Among 9 crystals that contain aluminium, one with a band gap of 4.6 eV, within 0.2 eV, was sought. Candidates were calculated one after another with GLLB-SC in GPAW 26.7.0. Structure relaxation had been done earlier with r2SCAN. Known values of the mean atomic mass for the candidates were as follows.

```
candidate   structure  mean atomic mass (u)
AlIn2Sb2As       Imm2                    96
Al3InAs2P2       Pmm2                    51
Al3InP4          Pmm2                    40
AlPO4          P3_121                    20
AlAgO2       P6_3/mmc                    42
AlGa3Sb4         P3m1                    90
Al2Ga3As5        Imm2                    64
GaAlN2          I-42d                    31
GaAlN2             Cm                    31
```

Earlier results for crystals that contain aluminium showed that those with a higher mean atomic mass mostly had a smaller band gap. This trend guided the choice of candidates. The first calculation, for Al3InP4, returned 2.6 eV. Below target, so the search moved to a lower mean atomic mass: AlPO4 (20 u) gave 10.0 eV. Since the value exceeded the target, GaAlN2 (I-42d) was chosen for its higher mean atomic mass of 31 u. Its result was 4.6 eV. With this result inside the tolerance, the crystal was identified and no further candidates were examined. The search used three runs.